Here we search for the strain along [001] under uniaxial stress that brings the band gap of C (diamond) to 5.42 eV, to within 0.05 eV. Each trial is a calculation with G0W0@PBE in ABINIT 10.8.3. It is important to know that the atomic positions and cell shapes came from an earlier relaxation with PBE. Only 0, +1.5, +3 and +4.5 % are available as settings for the runs, and any answer must be chosen from among them.

The first run is made at 0 % and gives a value of 5.53 eV. Since the first run sat at the edge of the available settings and its value was too high, all remaining candidates lie on one side. Of these, +3 % comes next, and it gives 5.05 eV.

One of the runs at 0 % and +3 % is above the target and the other below, so we choose +1.5 % in between. The result is 5.29 eV. Here the search ends without a match. The settings 0 % and +1.5 % sit next to each other, and the target 5.42 eV falls between their results, but both miss it by more than the tolerance allows. The nearest is 0 %, which gives 5.53 eV, and drawing a straight line between the two results suggests the target would be met at about +0.7 %.